Search over pressure for a given lattice parameter c of Al3B5N8 (Pmm2)

Using SIESTA with vdW-DF-cx, a series of runs is made to locate the pressure at which the lattice parameter c of Al3B5N8 (Pmm2) matches 9.7393 Å to within 0.0010 Å. The available runs are restricted to 0, 1, 2 and 3 GPa.

At 0 GPa, the starting point, the result is 9.7456 Å.
The value so far is too high. Since pressure usually shortens the lattice parameters, the next setting lies on the side this indicates, and 1 GPa gives 9.7386 Å.
With this the target of 9.7393 Å is met to within tolerance, and no further runs are needed.
By interpolation between the calculated points, the value would equal 9.7393 Å at roughly 0.90 GPa.